Using the unnamed code and PBEsol, we search for the share of Cl replaced by Br at which AuCl (I4_1/amd) reaches a volume per atom of 27.841 Å³ within 0.200 Å³. Calculations are available only at the following settings: 0, 25, 50, 75 and 100 %.

To start, we try 25 %, which gives 25.450 Å³. Because the result is too low and one run gives no direction, we add a run at 75 %, which yields 27.036 Å³. Moving further in the same direction, to 100 %, we obtain 27.888 Å³. We have reached the target of 27.841 Å³ within the tolerance, so we stop. Between the runs, an interpolation puts exactly 27.841 Å³ at roughly 98.6 %.

The table below lists every run described above, in the order in which it was made.

\begin{tabular}{lr}
\hline
share replaced (\%) & volume per atom (Å³) \\
\hline
25 & 25.450 \\
75 & 27.036 \\
100 & 27.888 \\
\hline
\end{tabular}